The share of Hf replaced by Zr at which Hf3VN4 (Cmmm) has the wanted lattice parameter a

Which share of Hf replaced by Zr puts the lattice parameter a of Hf3VN4 (Cmmm) at 6.2147 Å, within 0.0030 Å? Calculations with PBEsol in the unnamed code settle it. Runs are only available at 0, 33.3, 66.7 and 100 %.

Starting at 100 %: 6.2683 Å. The value from the first run, at the edge of the available settings, is too high. That leaves one direction only, and 33.3 % gives 6.2285 Å. A linear estimate from the last two runs points to about 10 %, so I ran the nearest setting, 0 %: 6.2148 Å. That is within the tolerance, so the search stops here.